Here we search 16 crystals that contain gallium for one with a band gap of 2.69 eV, with a tolerance of 0.10 eV. Each step is a PBEsol calculation in Quantum ESPRESSO 7.5 for a single candidate. Before starting, it helps to list what we already know: the mean atomic mass of every candidate.

| candidate | structure | mean atomic mass (u) |
|---|---|---|
| GaIn3Sb4 | P-43m | 113 |
| Al3GaSb4 | P-43m | 80 |
| ScAl2Ga3N6 | Cm | 33 |
| GaInAgPt | F-43m | 122 |
| NaLiGa2Te4 | P-42c | 85 |
| AlGa3P4 | Cm | 45 |
| Ga5Sb4As | R3m | 91 |
| AlGaIn2As3P | Pmm2 | 73 |
| Ga2SbAs2P | Cm | 74 |
| Al5GaAs6 | P-4m2 | 55 |
| Al2Ga4As3P3 | P1 | 54 |
| ScGa2N3 | Cm | 38 |
| ScGaN2 | P-3m1 | 36 |
| NaGaTe2 | I-42d | 87 |
| Ga7Pd3 | Im-3m | 81 |
| AlGaO3 | Pm | 29 |

Among crystals that contain gallium, earlier results show that the band gap is mostly smaller when the mean atomic mass is higher. This guides our choice of candidate.

To begin, we take Ga7Pd3, which gives 0.00 eV.

The result is below the target. Following the rule of thumb, we move to a lower mean atomic mass and choose AlGaO3 (29 u), which gives 2.83 eV.

A linear estimate from the last two results suggests a mean atomic mass of about 32 u. Among the crystals still left, ScAl2Ga3N6 is nearest, at 33 u. Its result is 2.72 eV.

This is within the tolerance of the target, so this crystal is the one we were looking for.